The target is a longitudinal speed of sound of 6.1 km/s, within 0.1 km/s, among 10 crystals of space group P3m1 that contain nitrogen. Each candidate is calculated in turn with SevenNet-0, using SevenNet 0.13.0. Known values of mean atomic mass for all candidates are listed below.

```
candidate,mean atomic mass (u)
TaWMoN3,83.79
ScInN2,46.95
TaWCN,97.70
ZrWN2,75.77
Al3P2N,26.15
TiNbCN,41.70
HfWN,125.45
GaInAsN,68.37
Al4SbPN2,36.08
AlGa3In2N6,45.82
```

Within crystals of space group P3m1 that contain nitrogen, earlier results link a higher mean atomic mass to a lower longitudinal speed of sound in most cases, which guides the choice of candidates. The search opens with Al3P2N, whose longitudinal speed of sound comes out as 7.8 km/s. With the result too high, GaInAsN is chosen for its higher mean atomic mass of 68.37 u. It returns 4.1 km/s. The last two points, taken on a straight line, suggest a mean atomic mass of about 45.55 u. The best remaining match is AlGa3In2N6, with 45.82 u, and its result is 6.6 km/s. From a linear estimate the target lies near a mean atomic mass of 50.33 u. Among the candidates left, ScInN2 at 46.95 u is closest. It returns 6.1 km/s. This crystal matches the target of 6.1 km/s and is the one that was looked for. The search ends after four runs.